**Finding the share of In replaced by Al that gives GaIn2As3 (Cm) the wanted volume per atom**

The aim here is to find the share of In replaced by Al at which GaIn2As3 (Cm) has a volume per atom of 24.6 Å³, within 0.2 Å³. The calculations use PET-OMat-S in UPET. Keep in mind that results exist only at 0, 12.5, 62.5, 75 and 100 %.

Starting at 0 %, we get 27.6 Å³.

An extreme setting was tried first. The value there is too high. Only one direction is left open. Setting 62.5 % is run next. It yields 25.0 Å³.

From the last two runs, a linear estimate gives roughly 72 %. The next run is at 75 %, the nearest available, and gives 24.5 Å³.

This is close enough to the target of 24.6 Å³, and the search ends after three runs.

To keep track, the runs above are listed again in the table, in the same order in which they were made.

| share replaced (%) | volume per atom (Å³) |
|---|---|
| 0 | 27.6 |
| 62.5 | 25.0 |
| 75 | 24.5 |